# Crystals that contain sulfur: screening by maximum atomic spin moment

Candidates are 11 crystals that contain sulfur. Want maximum atomic spin moment at 1.1 μB, within 0.1 μB. AM05 in SIESTA 5.4.2, one at a time. Each candidate already has a calculated mean nearest-neighbour distance. The values are below.

| candidate | mean nearest-neighbour distance (Å) |
|---|---|
| VSnS4 (Cmmm) | 2.39 |
| MnS2 (Pa-3) | 2.26 |
| Co3Pb2S2 (R-3m) | 2.32 |
| MnCdS2 (Cm) | 2.40 |
| CaMnSeS (R3m) | 2.68 |
| MnHgS2 (Cm) | 2.40 |
| MnZnS2 (Cm) | 2.32 |
| NbCrS2O10 (P4) | 1.59 |
| MnCdSeS (R3m) | 2.64 |
| Cs4MoS4 (P-43m) | 2.83 |
| MnZnSeS (R3m) | 2.56 |

Earlier results on crystals that contain sulfur: mean nearest-neighbour distance and maximum atomic spin moment mostly rise together. A larger mean nearest-neighbour distance usually means a larger maximum atomic spin moment. This guides which candidate to try.

First calculation, CaMnSeS: 4.4 μB. The value is too high. With a smaller mean nearest-neighbour distance of 2.26 Å, MnS2 is next and gives 1.1 μB. So this crystal meets the target of 1.1 μB. Search finished after two runs.